Finding the biaxial strain in the (001) plane that gives Mg2ZnCdO4 (Amm2) the wanted mean nearest-neighbour distance

This search looks for the biaxial strain in the (001) plane at which the mean nearest-neighbour distance of Mg2ZnCdO4 (Amm2) hits 2.000 Å to within 0.002 Å, using PET-OMAD-S as implemented in UPET 0.3.1. Runs are possible only at -2.4, -1.2, 0, +1.2 and +2.4 %.

A first calculation at +1.2 % yields 1.994 Å. The value so far is too low. Since stretching a crystal usually moves its atoms apart, the next setting to try is +2.4 %, which gives 2.001 Å. The result lies within the tolerance, and we stop the search at this point.